# Which pressure gives Cu3N (Pm-3m) the wanted volume per atom

I looked for the pressure that brings the volume per atom of Cu3N (Pm-3m) to 13.22 Å³, within 0.04 Å³, using PBEsol in the unnamed code and trying one setting after another. Bear in mind that the calculations can be set up at -2, -1, 0, 0.9, 2.1, 9, 15, 22.5 and 30 GPa and at no other settings.

To begin with I tried 0 GPa, which gave 13.34 Å³. The value so far was too high, and since pressure lowers the volume per atom, the next setting had to lie on the side that corrects this. I chose 0.9 GPa, which gave 13.25 Å³. Since this lies within the tolerance, the search was complete after two runs.